The aim is to find the strain along [001] under uniaxial stress at which the volume per atom of CaIn2Si2 (P4mm) equals 27.201 Å³ to within 0.010 Å³. I use PBE+D4 calculations carried out with VASP. For this question I was limited to 0, +0.5, +1 and +1.5 %.

I begin at +0.5 %, where I find 27.301 Å³. At this point my result was too high. It is known that stretching a crystal usually gives it more volume, so the next setting I chose was 0 %, and it yielded 27.199 Å³. The result agrees with 27.201 Å³ within the tolerance, which concluded the search. In total I made two runs. An interpolation between the runs places exactly 27.201 Å³ near +0.010 %.